We are given 8 films with (11-20) faces and wish to find one whose ionisation energy lies within 0.030 eV of 5.062 eV. The ionisation energy is computed for a single candidate at a time, with PBE+D3(BJ) in CP2K 2026.2. The crystal structures had been relaxed beforehand with PBEsol.

Earlier calculations have provided the band gap for every candidate. These are collected in the following table.

```
candidate           crystal structure    film  band gap (eV)
AlBiO3(11-20)                     R-3   5.0 Å          2.650
MgGeN2(11-20)                    P3m1   9.6 Å          0.819
Al2Ga2SbAs3(11-20)                R3m  10.2 Å          0.522
Mg2AsI(11-20)                     R3m   8.8 Å          1.414
In2AsN(11-20)                    P3m1   3.9 Å          1.393
Al2Ga2InSb5(11-20)                R3m   8.8 Å          0.671
ZnCdHgTe3(11-20)                 P3m1   9.0 Å          1.415
MgZn3O4(11-20)                    R3m   8.1 Å          1.581
```

Among films with (11-20) faces, a larger band gap has mostly gone with a higher ionisation energy in earlier results, and this guides which candidate to try.

We begin with Al2Ga2InSb5(11-20), and its ionisation energy is found to be 4.651 eV. Too low, so a larger band gap is wanted. We take In2AsN(11-20) (1.393 eV), which yields 5.085 eV. The answer is In2AsN(11-20), which gives 5.085 eV. This took two runs.